Searching crystals of space group Pa-3 for a given effective electron mass

Among 9 crystals of space group Pa-3, we seek an effective electron mass of 0.399 mₑ, within 0.020 mₑ. Each trial is one PBEsol calculation in VASP 6.6.1.

Start from minimum direct gap, known for each candidate from earlier calculations.

| candidate | minimum direct gap (eV) |
|---|---|
| MgSe2 | 1.7 |
| CdTe2 | 0.5 |
| AlAs | 0.3 |
| CdSe2 | 0.7 |
| RuS2 | 0.8 |
| AlN | 2.2 |
| MgS2 | 2.5 |
| ZnN2O6 | 3.4 |
| MgTe2 | 1.0 |

For crystals of space group Pa-3, earlier results show that those with a larger minimum direct gap mostly have a larger effective electron mass, so the choice follows minimum direct gap.

We start with RuS2: 0.335 mₑ.

To bring the value up, we choose a larger minimum direct gap. MgTe2 has 1.0 eV and gives 0.408 mₑ.

The search ends here: this crystal is the one sought, after two runs.